For CsPbBr3 (cubic perovskite), which biaxial strain in the (111) plane brings the strain normal to the plane to 1.433 %, within 0.300 %? We calculate it with PET-OMat-S, using UPET. The settings we can actually compute are -2, -1, +1 and +2 %, and no others.

Starting from +1 %, we obtain -1.320 %.

So far the result is too low. The physics helps here: a crystal that is stretched in a plane usually gets thinner across it. Following that, we run -1 % and obtain 1.317 %. This is close enough to 1.433 %, within the tolerance. The search ends after two runs.